**Lattice parameter a of Sr2TiSnO6 (P4/mmm) as a function of pressure**

The question is which pressure brings the lattice parameter a of Sr2TiSnO6 (P4/mmm) to 5.6464 Å, within 0.0040 Å. It is answered with MACE-MPA-0 in MACE. The data set covers 0, 2.5, 5 and 7.5 GPa and no other settings.

The first run, at 0 GPa, gives 5.6751 Å.

Because pressure usually shortens the lattice parameters, a value that is too high calls for a move to 2.5 GPa. The run with 2.5 GPa gives 5.6467 Å.

This is close enough to 5.6464 Å. The search is complete.